**Finding the biaxial strain in the (010) plane at which AlGa3O6 (Cm) reaches a target band gap**

At which biaxial strain in the (010) plane does the band gap of AlGa3O6 (Cm) reach 2.838 eV, within 0.020 eV? Calculations with PBEsol in VASP answer this. Calculations can be done at -2.25, -1.5, -0.75 and 0 % and at no other setting.

The first run, at 0 %, gives 2.707 eV. A value that is too low at the outermost setting leaves a single direction open. The search therefore continues with −0.75 % and obtains 2.795 eV. The direction was right, but the step was too short. A run further on, at −1.5 %, gives 2.877 eV. The neighbouring settings −1.5 % and −0.75 % give results on either side of 2.838 eV, but neither lies within the tolerance. The closer of the two is −1.5 %, with 2.877 eV. A straight line between the two results reaches 2.838 eV at about −1.14 %.